Required biaxial strain in the (0001) plane for a given volume per atom of Zr2HfTi2N5 (R-3m)

I need the biaxial strain in the (0001) plane at which Zr2HfTi2N5 (R-3m) has a volume per atom of 11.08 Å³, with a tolerance of 0.01 Å³. To find it I ran SevenNet-l3i5 calculations in SevenNet at several settings. The settings open to me are -2.4, -1.6, -0.8 and 0 %. Nothing in between can be run.

At 0 % the result is 11.18 Å³.

The value so far is too high. Since stretching a crystal usually gives it more volume, I moved to -0.8 %, which gave 11.08 Å³.

That meets the target within tolerance. I ended the search after two runs.